## Choosing the pressure at which NiSi2 (fluorite) attains a required Fermi velocity

We want the pressure at which NiSi2 (fluorite) has a Fermi velocity of 6.503 ×10⁵ m/s, within 0.010 ×10⁵ m/s. To find it, runs are made with r2SCAN in the unnamed code. Calculations can be run only at the following settings: 0, 2, 4, 6 and 8 GPa.

We begin at 0 GPa, which gives 6.652 ×10⁵ m/s. With the first setting already at the limit of the range and its result too high, every remaining candidate lies on one side. Next in line is 4 GPa, with a result of 6.551 ×10⁵ m/s.

A linear estimate from the last two runs puts the target at roughly 5.9 GPa. We therefore run at 6 GPa, the closest available setting, and obtain 6.503 ×10⁵ m/s. The result falls within the tolerance, so no further runs are needed. In all, three runs were made.

Below, the runs just described are listed in the order in which they took place.

| pressure (GPa) | mean Fermi velocity (×10⁵ m/s) |
|---|---|
| 0 | 6.652 |
| 4 | 6.551 |
| 6 | 6.503 |